The question is which of 12 crystals that contain gallium has a formation energy of -2.950 eV/atom, to within 0.100 eV/atom. Candidates are calculated one after the other with LDA in SIESTA 5.4.2. The table below lists the candidates together with their mean atomic mass, which is already known.

```
candidate,structure,mean atomic mass (u)
Ga4Te2SeS,P3m1,80.6
V2Ga,I4/mmm,57.2
AlGaIn4P6,Cm,61.8
KGaSeO,Pmm2,50.9
Li2GaBiO4,P-3m1,44.6
AlGa5As2N4,Cm,48.5
Ga2In2SbAsP2,Pm,78.5
AlGaSbAs,I2_12_12_1,73.3
Ga3InSbAs3,Cm,83.8
Al3Ga3WO12,R3,35.0
Al2GaIn3Sb6,Cm,99.9
ScGaO3,I4/mcm,32.5
```

Among crystals that contain gallium, the mean atomic mass and the formation energy mostly rise together, according to earlier results. The search uses this relation. For the first candidate, AlGa5As2N4, the formation energy is -0.630 eV/atom. This result is too high. A crystal with a lower mean atomic mass is taken next. This is ScGaO3, with a mean atomic mass of 32.5 u, and it gives -2.899 eV/atom. This is the crystal that was looked for. No further candidate needs to be examined.